Among 12 crystals that contain sodium, the search is for a crystal with a minimum direct gap of 0.495 eV, within 0.100 eV, and the candidates are taken one by one and calculated with PBEsol using GPAW. The formation energy of each candidate, known from earlier calculations, is listed in the following table.

```
candidate            formation energy (eV/atom)
CsNaICl (P4/mmm)                         -1.577
NaLaHfTiO6 (F-43m)                       -3.113
BaNaCeBiO6 (F-43m)                       -2.197
Na2CuCl3 (P-3m1)                         -1.307
Na4PdPtC4 (P-3m1)                         0.057
Na2TaNbO6 (R-3)                          -2.624
NaYSn2O6 (P4/mmm)                        -2.087
Na3ScF6 (Fm-3m)                          -3.148
NaSrP (P-62m)                            -0.819
Na2CdSnTe4 (I-42m)                       -0.494
RbK3Na4Te4 (P-43m)                       -0.897
Na2InH4IO4 (P4/nmm)                      -1.321
```

Earlier results for crystals that contain sodium show that those with a higher formation energy mostly have a smaller minimum direct gap, and this trend guides the choice of candidates. Starting with NaYSn2O6, the calculation gives a minimum direct gap of 2.376 eV. The result lies above the target, so the next candidate should have a higher formation energy. This is NaSrP, whose formation energy is -0.819 eV/atom, and it yields 1.261 eV. Drawing a straight line through the two most recent results places the target near a formation energy of 0.052 eV/atom, so Na4PdPtC4, the closest of those left at 0.057 eV/atom, is calculated next and yields 0.554 eV. The search therefore ends with this crystal, which matches the target of 0.495 eV after three runs.